The question is at which biaxial strain in the (11-20) plane the volume per atom of AlN (wurtzite) comes to 10.616 Å³ to within 0.020 Å³. It is answered by calculations with PBE+D3 in SIESTA. The protocol allows calculations at 0, +0.8, +1.6 and +2.4 % and at no intermediate or further settings.

Run 1, at +1.6 %, gives 10.795 Å³. The current result is too high. It is known that stretching a crystal usually gives it more volume, so the search moves to 0 %, where the value is 10.547 Å³. Estimate (straight line through the last two runs): about +0.45 %. Next run at +0.8 %, nearest available. Result: 10.669 Å³. The target of 10.616 Å³ falls between the results for 0 % and +0.8 %, which are neighbouring settings, and no available setting lies between them. Both results miss the tolerance. The better of the two is +0.8 %, with 10.669 Å³, and a straight-line estimate puts the target at about +0.45 %.